This entry searches 11 crystals that contain aluminium for an effective electron mass of 0.107 mₑ within 0.020 mₑ, calculating one candidate at a time by r2SCAN in VASP. Before these calculations I relaxed the crystal structures with a different method, PBE.

The following table collects the minimum direct gaps of the candidates, taken from earlier calculations.

| candidate | structure | minimum direct gap (eV) |
|---|---|---|
| RbAlO2 | Fd-3m | 4.1 |
| RbAlO2 | Pna2_1 | 4.4 |
| La2LuAlO6 | P4/mmm | 2.7 |
| Al2InN3 | Immm | 3.1 |
| ScAlGa2O6 | R3 | 4.6 |
| AlInCu2O4 | Imm2 | 1.3 |
| La2AlGaO6 | R-3 | 5.0 |
| AlIn5As4P2 | Pm | 0.4 |
| Al5AsP4 | R3m | 2.7 |
| Al6GaSb7 | R3m | 0.9 |
| Al2GaBN4 | P3m1 | 3.7 |

I choose candidates with the help of earlier results for crystals that contain aluminium: in these, the minimum direct gap and the effective electron mass mostly rise together, so a larger minimum direct gap points to a larger effective electron mass. A first calculation, for Al2GaBN4, gives an effective electron mass of 0.335 mₑ. Too high. I therefore pick La2LuAlO6, whose minimum direct gap is smaller at 2.7 eV, and obtain 0.655 mₑ. Contrary to the rule of thumb, La2LuAlO6 lands further from the target. The minimum direct gap evidently does not decide everything, and the search goes on. Since the result lies above the target, I choose a candidate with a smaller minimum direct gap. It is AlIn5As4P2 (0.4 eV), and the result is 0.039 mₑ. A linear estimate from the last two results places the target near a minimum direct gap of 0.7 eV. The closest remaining candidate is Al6GaSb7 (0.9 eV). It gives 0.094 mₑ. The search is complete after four runs, since this is the crystal sought.